Aim: the biaxial strain in the (001) plane that brings the mean nearest-neighbour distance of HfSi2GeO8 (I-4m2) to 1.707 Å, within 0.001 Å. Method: PBEsol in GPAW 26.7.0. The protocol allows runs at -3, -2, -1 and 0 % and at no other settings.

Run 1 is at -3 %. It gives 1.690 Å. The result so far is too low. Since stretching a crystal usually moves its atoms apart, I move to -2 %, which gives 1.696 Å. From a straight line through the last two results, I expect the target near -0.2 %. At 0 %, the nearest setting I can use, the result is 1.707 Å. This is close enough to 1.707 Å, so no further run is needed.

I list the complete sequence of runs below, in the order in which I performed them.

| strain (%) | mean nearest-neighbour distance (Å) |
|---|---|
| -3 | 1.690 |
| -2 | 1.696 |
| 0 | 1.707 |